The question is which of 16 crystals of space group C2/m that contain palladium reaches a Young's modulus of 65.55 GPa to within 6.00 GPa. Candidates are calculated one after another with PET-OMat-S in UPET. The table below lists the formation energy of each candidate, taken from earlier calculations.

| candidate | formation energy (eV/atom) |
|---|---|
| MnCoPd2 | −0.01 |
| Fe3Ni2Pd | 0.01 |
| PdIr4 | 0.05 |
| Co5Pd3 | 0.08 |
| FePd3 | −0.08 |
| FeCo2Pd2 | 0.02 |
| Na4PdPtAs4 | −0.42 |
| Ga2Pd3Sb2 | −0.42 |
| Ni5Pd2 | 0.03 |
| Au3Pd2 | −0.10 |
| Au4Pd | −0.08 |
| FeNi4Pd2 | 0.01 |
| CuAgPd2 | −0.07 |
| Mg4ZnPd | −0.30 |
| In2NiPd | −0.33 |
| Pd3Pt2 | −0.04 |

Within crystals of space group C2/m that contain palladium, the formation energy and the Young's modulus have so far tended to rise together, those with a higher formation energy mostly having a higher Young's modulus. This informs the selection. First to be calculated is Au3Pd2, with 89.48 GPa. This is too high, so a crystal with a lower formation energy is taken next: Mg4ZnPd, with −0.30 eV/atom. It gives 64.81 GPa. That identifies the crystal in question, and the search stops here.